For ZrHfO4 (P-4m2), the biaxial strain in the (001) plane is sought at which the band gap equals 5.999 eV within a tolerance of 0.006 eV. The calculations are done with G0W0@PBE in VASP 6.6.1. All calculations use crystal structures that had previously been relaxed with PBE. The settings for which runs can be made are limited to -2.25, -1.5, -0.75 and 0 %. Values between or beyond these cannot be calculated.

A first run is made at 0 %. It gives 5.849 eV. The first run, at the extreme setting, gave a value that was too low, which leaves only one direction open. The run at -1.5 % comes next and yields 5.996 eV. This lies within the tolerance of the target value, and no further runs are needed.